**Search over biaxial strain in the (010) plane for a set volume per atom of YSc3AlN5 (Imm2)**

The question is which biaxial strain in the (010) plane brings the volume per atom of YSc3AlN5 (Imm2) to 11.811 Å³, within 0.030 Å³. Calculations with MACE-MPA-0 in MACE answer it. The set of possible settings is limited to -1.2, 0, +1.2 and +2.4 %.

First setting: 0 %. Result: 11.628 Å³. So far the result is too low. Since stretching a crystal usually gives it more volume, the next setting is +1.2 %. It gave 11.814 Å³.

This meets the target of 11.811 Å³ within the tolerance. The search stops after two runs. By interpolation, the setting for exactly 11.811 Å³ is about +1.18 %.